## Matching a target bulk modulus within a set of crystals with the Heusler structure

The search covers 15 crystals with the Heusler structure. Target: a bulk modulus of 61.3 GPa, within 9.0 GPa. Each run is one PBEsol calculation in GPAW for one candidate.

The table lists the volume per atom for each candidate. These values come from earlier calculations.

| candidate | volume per atom (Å³) |
|---|---|
| LiGa2Au | 15.722 |
| AlFe2Mo | 12.165 |
| LiPd2Ge | 13.492 |
| Ca2LiGa | 25.506 |
| Ca2LiTl | 27.552 |
| AgPd2Bi | 17.668 |
| Ca2LiIn | 27.690 |
| Al2CoRu | 12.350 |
| AlFe2W | 12.245 |
| Mn2FeCo | 10.941 |
| KNa2Sb | 28.243 |
| Lu2MgGa | 21.859 |
| Zn2AgAu | 15.222 |
| TiAlRu2 | 13.704 |
| AlRu2Mo | 13.892 |

Among crystals with the Heusler structure, earlier results link volume per atom and bulk modulus: those with a larger volume per atom mostly have a lower bulk modulus. This helps us pick.

1. The first candidate is Zn2AgAu. Its bulk modulus comes out at 131.6 GPa.
2. This is too high. So the next crystal should have a larger volume per atom. We take Lu2MgGa, with volume per atom 21.859 Å³. It gives 62.3 GPa.

So this is the crystal we were looking for.